Effect of biaxial strain in the (0001) plane on the volume per atom of YHSe (P-6m2)

The aim is the biaxial strain in the (0001) plane giving YHSe (P-6m2) a volume per atom of 17.47 Å³, within 0.02 Å³, found by revPBE calculations in SIESTA. Values exist only at 0, +0.5, +1 and +1.5 %, with no intermediate settings.

The search starts at 0 %, with 17.18 Å³. The value so far is too low. Since stretching a crystal usually gives it more volume, the next run uses +0.5 %, which gives 17.33 Å³. A linear estimate places the target at about +0.97 %. The run at the nearest setting, +1 %, yields 17.47 Å³. The search ends at +1 %, where the value of 17.47 Å³ meets the target.

The table below gives every run in sequence.

```json
[
  {"strain (%)": 0, "volume per atom (Å³)": 17.18},
  {"strain (%)": 0.5, "volume per atom (Å³)": 17.33},
  {"strain (%)": 1, "volume per atom (Å³)": 17.47}
]
```